Screening crystals that contain tungsten by mean nearest-neighbour distance

We search 11 crystals that contain tungsten for one with a mean nearest-neighbour distance of 2.550 Å, within 0.020 Å, and calculate the mean nearest-neighbour distance with rev-vdW-DF2 in CP2K 2026.2 for one candidate at a time.

Below, we list the mean atomic mass of each candidate, available before the search.

| candidate | structure | mean atomic mass (u) |
|---|---|---|
| WSnTe4 | P-6m2 | 135.49 |
| TiW3Se2S6 | Imm2 | 79.14 |
| WMo3Te7S | Pm | 116.41 |
| W3MoTeSe3S4 | Pm | 95.02 |
| WSnTe4 | P2/m | 135.49 |
| PdWGe | P4/nmm | 120.96 |
| NbWSe3S | P3m1 | 90.95 |
| Ta3WTe6Se2 | P3m1 | 137.52 |
| WSeS | R3m | 98.29 |
| Nb2WMoSe4S4 | Pm | 75.81 |
| Hf3WTe8 | Imm2 | 145.01 |

For crystals that contain tungsten, earlier results show that the mean nearest-neighbour distance mostly rises with the mean atomic mass, with a higher mean atomic mass giving a larger mean nearest-neighbour distance. This steers the search.

We start with WSnTe4 (P-6m2), which gives 2.956 Å. The last value lies above the target, so the next candidate needs a lower mean atomic mass. We choose TiW3Se2S6 (79.14 u), which gives 2.439 Å. By linear estimate from the last two results, the target lies near a mean atomic mass of 91.24 u. The closest remaining candidate, NbWSe3S at 90.95 u, gives 2.545 Å. This is the crystal in question, and the search ends after three runs.